We calculate the mean nearest-neighbour distance of 11 crystals of space group P3m1 one by one with PET-MAD-S 1.6 in UPET until one reaches 2.6873 Å within 0.0300 Å. We already know the mean atomic mass of all candidates, as the following table shows.

```
candidate,mean atomic mass (u)
MgCu3Se2S2,54.6
ScIn5N6,58.6
ZnCdTeSe,96.1
K2Cd2SbP,76.0
YAlGa4N6,39.9
AlGaBSb3,78.8
InAuSb2,138.8
SiPb3,162.4
TaVN,82.0
MgZnTeSe,74.1
NbVCO,43.0
```

Earlier results for crystals of space group P3m1 show that those with a higher mean atomic mass mostly have a larger mean nearest-neighbour distance, and this guides the choice.

The first candidate is SiPb3, and its mean nearest-neighbour distance comes out at 2.7673 Å.

The last value lies above the target, so the next candidate needs a lower mean atomic mass. We choose InAuSb2 (138.8 u), which gives 2.7065 Å.

With this result the crystal matches 2.6873 Å, and the search stops after two runs.